Here I determine the strain along [001] under uniaxial stress at which Si3SnC4 (Amm2) reaches a minimum direct gap of 1.438 eV, within 0.005 eV, by calculation with revPBE in VASP 6.6.1. Runs are only possible at 0, +1.5, +3 and +4.5 %.

My first calculation is at 0 %, and the result is 1.340 eV.

I began with the setting at the end of the range. The value there is too low, so the remaining candidates all lie on one side, and I continue with +3 %, which gives 1.417 eV.

From the last two points, a straight line gives roughly +3.8 %. The closest setting I can use is +4.5 %, and it gives 1.435 eV.

The result lies within the tolerance, and I end the search.